To find out which biaxial strain in the (0001) plane brought the density of Co4Si3Ge (R3) to 7.354 g/cm³ (within 0.010 g/cm³), I did a series of calculations in SevenNet 0.13.0 with SevenNet-0. Runs were possible at -1.5, -0.75, 0, +0.75 and +1.5 % and at no other settings.

At 0 %, the first result was 7.245 g/cm³. With the result too low, I used the fact that stretching a crystal usually lowers its density to pick the side of the next step. −1.5 % gave 7.356 g/cm³. That was within the tolerance of the target, so the search stopped there. An interpolation between the calculated points gave about −1.473 % for exactly 7.354 g/cm³.